The question is which of 13 crystals that contain osmium has a formation energy of -2.2614 eV/atom, within 0.0900 eV/atom. The formation energy is calculated with r2SCAN in VASP 6.6.1, one candidate at a time. For each candidate, the mean nearest-neighbour distance is known from earlier work. The table lists them.

<table>
<tr><th>candidate</th><th>structure</th><th>mean nearest-neighbour distance (Å)</th></tr>
<tr><td>LuSc3Os8</td><td>P3m1</td><td>2.7029</td></tr>
<tr><td>OsP2</td><td>Immm</td><td>2.4455</td></tr>
<tr><td>Ba2AlOsO6</td><td>Fm-3m</td><td>2.1318</td></tr>
<tr><td>In2Os2O7</td><td>Fd-3m</td><td>2.0481</td></tr>
<tr><td>AlOs3</td><td>Fm-3m</td><td>2.6367</td></tr>
<tr><td>Al8FeRuOs2</td><td>Pm</td><td>2.5472</td></tr>
<tr><td>Al4FeOs</td><td>Pmc2_1</td><td>2.5280</td></tr>
<tr><td>YOs2</td><td>P6_3/mmc</td><td>2.7679</td></tr>
<tr><td>Na4OsSN2</td><td>P4/mmm</td><td>2.3086</td></tr>
<tr><td>Ba2InOsO6</td><td>Fm-3m</td><td>2.1833</td></tr>
<tr><td>Al2Os</td><td>Pnma</td><td>2.5801</td></tr>
<tr><td>Ba2GaOsO6</td><td>Fm-3m</td><td>2.1630</td></tr>
<tr><td>Ta4RuOs3</td><td>C2</td><td>2.6946</td></tr>
</table>

What helps in picking candidates is that, for crystals that contain osmium, earlier results mostly pair a larger mean nearest-neighbour distance with a higher formation energy.

I started with AlOs3, which gives 0.1949 eV/atom. The result is above the target, so I moved to a crystal with a smaller mean nearest-neighbour distance, namely Ba2AlOsO6 (2.1318 Å). That gives -2.5642 eV/atom. Fitting a straight line to the last two results gives a mean nearest-neighbour distance of about 2.1872 Å. The remaining candidate closest to that is Ba2InOsO6 (2.1833 Å), and it comes out at -2.2357 eV/atom. So this crystal is the one, found after three runs.